Among 14 crystals of space group P-4m2, the search is for a crystal with a minimum optical phonon frequency of 56.7 cm⁻¹, within 4.0 cm⁻¹, and the candidates are taken one by one and calculated with PET-OMat-S using UPET.

As a starting point, the table below collects the bulk modulus of each candidate, as obtained in earlier calculations.

```
candidate    bulk modulus (GPa)
CrAl2FeGe2                106.2
Hf8N5                     195.6
AlInAs2                    57.0
Cd2Co3Ni3N2               181.5
MnFeNi3Ir3                163.6
SiGe2Sn                    54.7
Al2CO                     150.0
Mn4Co2SiGe                198.1
Zr2CuAgSi4                123.7
SiGeSn2                    47.7
AlInB2N4                  224.3
Ta2AgSb3                  119.2
Sc2Fe3Ru3C2               166.6
LiAgSnSb2                  37.9
```

Earlier results for crystals of space group P-4m2 show that those with a higher bulk modulus mostly have a higher minimum optical phonon frequency, and this trend guides the choice of candidates.

The first crystal calculated is Ta2AgSb3, which gives 76.9 cm⁻¹. With the value too high, the next choice is CrAl2FeGe2, which has a lower bulk modulus of 106.2 GPa and gives 122.5 cm⁻¹. The result for CrAl2FeGe2 moved away from the target, contrary to the rule of thumb, which shows that the bulk modulus is not all that counts. The search nevertheless continues. With the value too high, the next choice is LiAgSnSb2, which has a lower bulk modulus of 37.9 GPa and gives 31.1 cm⁻¹. Drawing a straight line through the two most recent results places the target near a bulk modulus of 57.0 GPa, so AlInAs2, the closest of those left at 57.0 GPa, is calculated next and yields 68.9 cm⁻¹. A linear estimate based on the last two results suggests a bulk modulus of about 50.8 GPa. Of the remaining crystals, SiGeSn2 (47.7 GPa) lies nearest to this, and its result is 55.4 cm⁻¹. With this result, the crystal in question is identified as the one that was sought, after five runs in total.